For C (diamond), we want the pressure that gives a change in volume per atom of -1.8 % within 0.1 %. Calculations with PBE in VASP 6.6.1 settle this. We can run the calculations at 2, 4, 6 and 8 GPa, and at no other settings.

Starting at 6 GPa, we get -1.3 %. The result lies too high. A single run shows no direction, so we add one at 4 GPa, giving -0.9 %. A linear estimate from the last two runs puts the target near 8.5 GPa. We run at 8 GPa, the closest setting available, and get -1.8 %. This is within the tolerance, so the search ends here.